Finding a crystal with a set band gap among crystals of space group I-4m2

To find which of 9 crystals of space group I-4m2 reaches a band gap of 1.02 eV within 0.06 eV, we ran PBEsol calculations in VASP 6.6.1, one candidate at a time. Values of formation energy for all candidates were available from earlier calculations:

| candidate | formation energy (eV/atom) |
|---|---|
| KLiZnTe2 | -0.82 |
| GeBiAsTe4 | 0.03 |
| YTaSiGeO8 | -2.77 |
| Ga3AsP2 | -0.37 |
| Al5As4P | -0.46 |
| Si4Pb | 0.25 |
| TiSeSN2 | -0.07 |
| CdPbSeS | -0.48 |
| MgHg4Te5 | -0.27 |

We used a trend from earlier results for crystals of space group I-4m2: those with a higher formation energy mostly have a smaller band gap.

The first candidate was GeBiAsTe4, and its band gap came out as 0.00 eV. Since the result was too low, we chose KLiZnTe2, with a lower formation energy (-0.82 eV/atom). Its result was 1.51 eV. Joining the last two results by a straight line gave a formation energy of about -0.54 eV/atom. We took CdPbSeS, the nearest remaining candidate at -0.48 eV/atom, and got 0.00 eV. After three runs, the search was stopped. The earlier results and the search rule pointed to a formation energy between -0.82 eV/atom and -0.48 eV/atom for a target of 1.02 eV. No untried candidate lay in that interval, and the nearest value found was 1.51 eV, for KLiZnTe2.